Among 9 crystals that contain zirconium, I looked for one with a Fermi velocity of 7.01 ×10⁵ m/s within 0.10 ×10⁵ m/s, calculating the Fermi velocity with PW91 in VASP 6.6.1 for one candidate at a time. The candidates and their known mean atomic masses are shown in the table below.

```
candidate    structure  mean atomic mass (u)
Zr3Sn            Fm-3m                  98.1
ZrN          rock salt                  52.6
ZrPt         CsCl type                 143.2
ZrW2Mo            P2/m                 138.7
ZrAlCu2        Heusler                  61.3
ZrWN2             R-3m                  75.8
ZrN        zinc blende                  52.6
ZrMoN2            R-3m                  53.8
ZrRh3       Cu3Au type                 100.0
```

The choice of candidates was guided by earlier results for crystals that contain zirconium, in which a higher mean atomic mass was mostly accompanied by a lower Fermi velocity.

1. The first candidate was ZrN (rock salt), for which I obtained a Fermi velocity of 10.07 ×10⁵ m/s.
2. The value exceeds the target. I therefore chose a candidate with a higher mean atomic mass, namely ZrRh3 (100.0 u), and obtained 4.25 ×10⁵ m/s.
3. Drawing a straight line through the two most recent points, I expect the target at a mean atomic mass of roughly 77.5 u. I therefore calculated ZrWN2, whose mean atomic mass of 75.8 u is the closest left, and obtained 6.03 ×10⁵ m/s.
4. A linear estimate from the last two results places the target near a mean atomic mass of 62.5 u. The nearest remaining candidate is ZrAlCu2, with 61.3 u, which gave 6.99 ×10⁵ m/s.

The crystal thus meets the criterion, and the search was complete after four runs.